The aim of this numerical experiment is to find, among 14 crystals that contain aluminium, one whose effective electron mass is 0.04 mₑ within 0.01 mₑ. The effective electron mass is calculated with PBEsol+D3 in GPAW, one candidate at a time. Before these calculations, the crystal structures had been relaxed with PBEsol.

Earlier calculations provide the band gap for every candidate, and these values are collected in the table below.

| candidate | structure | band gap (eV) |
|---|---|---|
| Ga3AlN4 | Pm | 2.482 |
| Al7GaN8 | Cm | 3.795 |
| Al4Bi2SbP | I-42m | 0.540 |
| AlAgSeS | I2_12_12_1 | 1.462 |
| Al4As3P | Amm2 | 1.210 |
| AlGaHgSe4 | I-4 | 1.352 |
| Al2InAsP2 | P3m1 | 1.261 |
| Al3GaBi2SbP | Cm | 0.325 |
| Al2SbAs | R3m | 0.427 |
| AlGa5As3P3 | Cm | 1.088 |
| Al2GaInN4 | P3m1 | 1.232 |
| AlGaInAs3 | Imm2 | 0.476 |
| Al7InN8 | Cm | 2.597 |
| Al2GaN3 | P3m1 | 2.984 |

Among crystals that contain aluminium, a larger band gap has in earlier results mostly gone together with a larger effective electron mass. The search uses this to decide which candidate to try. The first candidate is Al7GaN8, for which the effective electron mass comes out as 0.29 mₑ. Since the result lies above the target, we turn to a crystal with a smaller band gap, namely AlGaHgSe4 at 1.352 eV. It gives 0.14 mₑ. The result is above the target, so we continue with Al2SbAs, a candidate with a smaller band gap (0.427 eV), and obtain 0.10 mₑ. Because the last result is too high, we move to Al3GaBi2SbP, whose band gap of 0.325 eV is smaller. The calculation yields 0.03 mₑ. Since the value falls inside the tolerance, the search ends here with this crystal as the one sought.